Which of 11 crystals that contain nitrogen has a minimum direct gap of 5.969 eV within 0.200 eV? Minimum direct gap is calculated one candidate at a time with HSE06@PBE in GPAW. Prior structure relaxation: LDA.

Already known mean atomic mass per candidate:

\begin{tabular}{lr}
\hline
candidate & mean atomic mass (u) \\
\hline
NaNO3 (R-3c) & 17 \\
H4NF (P6\_3mc) & 6 \\
AlB2N3 (P6\_3mc) & 15 \\
Si5GeN8 (Pm) & 23 \\
Hf3Si3N8 (R3) & 52 \\
Rb2Zn3TeN2 (P6/mmm) & 65 \\
MgBe2N2 (P-3m1) & 14 \\
GaInN2 (P-4m2) & 53 \\
Cs2Cd3SN2 (P6/mmm) & 83 \\
Ge3N4 (Fd-3m) & 39 \\
SrZrN2 (R-3m) & 52 \\
\hline
\end{tabular}

In earlier results for crystals that contain nitrogen, mean atomic masses and minimum direct gaps mostly move in opposite directions: a higher mean atomic mass usually means a smaller minimum direct gap. This guides the choice.

First candidate: Rb2Zn3TeN2, 1.455 eV.

Since the target is undershot, the next candidate is Si5GeN8, whose mean atomic mass is lower at 23 u, and it returns 5.898 eV.

Match found after two runs: this crystal meets 5.969 eV within tolerance.